Calculations with r2SCAN in the unnamed plane-wave code tell us at which biaxial strain in the (001) plane the mean nearest-neighbour distance of TiSi (Cmmm) equals 2.642 Å within 0.001 Å. Only the settings -1.5, 0, +1.5 and +3 % are available for a run, and the search stays within them.

Starting at −1.5 %, we find 2.634 Å.

The current result is too low. Since stretching a crystal usually moves its atoms apart, the next run moves to +1.5 %, which gives 2.641 Å. With this value inside the tolerance, no further run is needed.